We want to find the biaxial strain in the (001) plane that brings the volume per atom of NiCu7 (Fm-3m) to 11.464 Å³, within 0.010 Å³. The volume per atom is calculated with PET-OMat-S, using UPET. Only the settings -2.4, -1.6, -0.8 and 0 % can be used for the calculations.

A first run at 0 % gives 11.625 Å³. With the result too high, the choice of the next setting follows from the fact that stretching a crystal usually gives it more volume. Running -1.6 % gives 11.497 Å³. The result moved toward the target but did not reach it. Continuing in the same direction, the run at -2.4 % gives 11.424 Å³. Between -2.4 % and -1.6 %, two adjacent settings, the result passes through 11.464 Å³, yet neither setting lands within the tolerance. The closest result is 11.497 Å³, from -1.6 %. A linear estimate places 11.464 Å³ at roughly -1.96 %.

The table below lists every run described above, in the order in which they were carried out.

| strain (%) | volume per atom (Å³) |
|---|---|
| 0 | 11.625 |
| -1.6 | 11.497 |
| -2.4 | 11.424 |